## Matching a set value of band gap in a screen of crystals of space group R32

The aim was to identify, among 15 crystals of space group R32, a crystal whose band gap equals 2.4 eV to within 0.1 eV. Calculations at the PBEsol level were run with SIESTA 5.4.2 for one candidate at a time.

Values of volume per atom from earlier calculations are collected below for all candidates.

| candidate | volume per atom (Å³) |
|---|---|
| Li3GaO3 | 13.66 |
| Pb5Bi | 30.91 |
| InPd5 | 15.31 |
| SrAl2SnO6 | 10.48 |
| Co3Au3O8 | 11.61 |
| AgAu5 | 17.23 |
| LaFe2BiO6 | 11.32 |
| LaAl2BiO6 | 10.81 |
| BaZrGa2O6 | 11.74 |
| SrHfAl2O6 | 10.20 |
| Pb5As | 28.67 |
| ScGaO3 | 10.76 |
| ScBiO3 | 13.99 |
| GeO2 | 18.75 |
| Ag5As | 17.16 |

Among crystals of space group R32, a larger volume per atom has mostly been found together with a smaller band gap in earlier results. The choice of the next candidate is guided by this.

The calculations began with Li3GaO3, whose band gap came out as 2.0 eV. The value falls short of the target. Accordingly, BaZrGa2O6, whose volume per atom is smaller at 11.74 Å³, was calculated next and yielded 2.4 eV. The target of 2.4 eV is thus met within the tolerance, and the search is concluded after two runs.